## Search for a target electron affinity among films with (11-20) faces

To find which of 14 films with (11-20) faces reaches an electron affinity of 1.63 eV to within 0.10 eV, candidates were calculated in turn using PBEsol as implemented in VASP.

Earlier calculations give the band gap for each candidate, as shown below.

\begin{tabular}{lrrr}
\hline
candidate & crystal structure & film & band gap (eV) \\
\hline
GaIn2AsN2(11-20) & P3m1 & 3.6 Å & 1.465 \\
AlGa2AsP2(11-20) & P3m1 & 9.8 Å & 0.776 \\
KCaCO3F(11-20) & P-6m2 & 5.1 Å & 4.094 \\
Al4AsP3(11-20) & R3m & 9.8 Å & 0.810 \\
Gd2O3(11-20) & – & 7 Å, Gd at the surface & 2.344 \\
In2AsP(11-20) & R3m & 4.2 Å & 1.607 \\
SiSn(11-20) & P3m1 & 8.5 Å, H-capped & 1.155 \\
SiGeSn(11-20) & P3m1 & 4.2 Å, H-capped & 1.813 \\
SiGe(11-20) & R-3m & 7.9 Å, H-capped & 1.115 \\
Zn3SeS2(11-20) & R3m & 7.7 Å & 2.417 \\
AlGa2N3(11-20) & P3m1 & 9.5 Å & 1.884 \\
CrCdTeS(11-20) & P3m1 & 7.6 Å & 0.209 \\
ScZnAlO4(11-20) & R3m & 8.0 Å & 3.063 \\
YScAlN3(11-20) & P3m1 & 6.4 Å & 1.348 \\
\hline
\end{tabular}

The choice was guided by earlier results for films with (11-20) faces, in which a larger band gap usually accompanied a smaller electron affinity.

The initial candidate, YScAlN3(11-20), has a calculated electron affinity of 2.06 eV. Since the value exceeds the target, the next candidate is SiGeSn(11-20), whose band gap is larger at 1.813 eV. Its result is 3.13 eV. Against the general tendency, SiGeSn(11-20) lies further from the target, indicating that other factors besides the band gap play a part. Since the value exceeds the target, the next candidate is ScZnAlO4(11-20), whose band gap is larger at 3.063 eV. Its result is 2.83 eV. This is too high, so a crystal with a larger band gap is taken next: KCaCO3F(11-20), with a band gap of 4.094 eV. It gives 1.63 eV. Its result meets the target of 1.63 eV within the tolerance, which identifies it as the crystal sought.